### A search of crystals of space group R3m for a specified minimum direct gap

We sought, among 8 crystals of space group R3m, a crystal with a minimum direct gap of 0.56 eV to within 0.03 eV. Candidates were calculated one after another with rSCAN using VASP. These calculations were performed on structures relaxed earlier with r2SCAN.

The mean atomic mass of each candidate is already known and is listed below.

```
candidate   mean atomic mass (u)
SiC                         20.0
Zn2CdHgS4                   71.5
Si3Sn                       50.7
ZrSiC2                      35.8
Si3Ge                       39.2
SnPb4TeS4                  120.3
AlInAsP                     61.9
Al2Ga2InN5                  37.8
```

Earlier results for crystals of space group R3m show that those with a higher mean atomic mass mostly have a smaller minimum direct gap. This trend was used to guide the choice among the candidates.

The calculation for Si3Ge, taken first, gives 1.44 eV. The value lies above the target. The next candidate, Zn2CdHgS4, has a higher mean atomic mass of 71.5 u and gives 1.04 eV. Linear estimation from the two most recent results points to a mean atomic mass of about 110.3 u. Among the remaining crystals, SnPb4TeS4, with 120.3 u, is closest and gave 0.56 eV. This crystal thus satisfies the target of 0.56 eV within the tolerance and is the one sought.